Which of 10 crystals of space group I-4 has a band gap of 3.9 eV, within 0.1 eV? We calculate the band gap for one candidate at a time, using r2SCAN+D4 in the unnamed plane-wave code. The table below lists the mean nearest-neighbour distance of each candidate. These values come from earlier calculations.

```
candidate    mean nearest-neighbour distance (Å)
Zn2GaPN4                                  1.7808
MgZnAlCuTe4                               2.6269
LiH2N                                     1.2814
MgAlGaSe4                                 2.4224
AlAgSiTe4                                 2.5832
MgZnGaAgS4                                2.3359
AlGaTe5                                   2.6996
AlGaCu2S4                                 2.2698
AlAgSiS4                                  2.2068
InAg2BS4                                  2.1578
```

Earlier results for crystals of space group I-4 show a trend. Those with a larger mean nearest-neighbour distance mostly have a smaller band gap. I used this to choose the next candidate. We start with MgZnGaAgS4. The result is 2.5 eV. The result is below the target. The next candidate should have a smaller mean nearest-neighbour distance. We choose Zn2GaPN4, at 1.7808 Å. It gives 2.9 eV. That value is too low. We move to a smaller mean nearest-neighbour distance and take LiH2N, whose mean nearest-neighbour distance is 1.2814 Å. The result is 3.9 eV. That matches the target of 3.9 eV within the tolerance. The search ends with this crystal.